## The density of crystals of space group R-3c and the search for a match

Among 12 crystals of space group R-3c, we seek one whose density is 6.23 g/cm³, within 0.20 g/cm³. Calculations with PBE in SIESTA check the candidates one at a time. Here are the candidates with their mean atomic mass, which is already known.

\begin{tabular}{lr}
\hline
candidate & mean atomic mass (u) \\
\hline
GaF3 & 31.7 \\
LiTaO3 & 47.2 \\
ZnCO3 & 25.1 \\
Sr4PtO6 & 58.3 \\
LiNO3 & 13.8 \\
CuAu2Sn3 & 135.6 \\
ZnWO3 & 59.4 \\
LiWO3 & 47.8 \\
Cs4PbBr6 & 110.8 \\
Fe2S3 & 41.6 \\
Rh2O3 & 50.8 \\
LaAlO3 & 42.8 \\
\hline
\end{tabular}

A rule of thumb guides the next pick. In earlier results for crystals of space group R-3c, those with a higher mean atomic mass mostly have a higher density. For ZnCO3, the first candidate, the density is 4.28 g/cm³. To bring the value up, we need a higher mean atomic mass. Sr4PtO6 has 58.3 u and gives 6.31 g/cm³. With 6.31 g/cm³, Sr4PtO6 is close enough. The search ends here.